We used the unnamed code with PBEsol to work out which pressure gave ZrN (rock salt) a change in volume per atom of -1.82 %, allowing 0.10 % either way. Only the settings 2.5, 5, 7.5 and 10 GPa are admissible for the calculations.

We started at 10 GPa and got -3.39 %. That first run, at the outermost setting, gave a value that was too low. Nothing lay past it, so we went the other way to 7.5 GPa, and the result was -2.60 %. Joining the last two results with a straight line pointed to about 5.0 GPa for the target. The run at 5 GPa, the nearest available setting, gave -1.77 %. This result was close enough to the target of -1.82 %, and the search ended after three runs.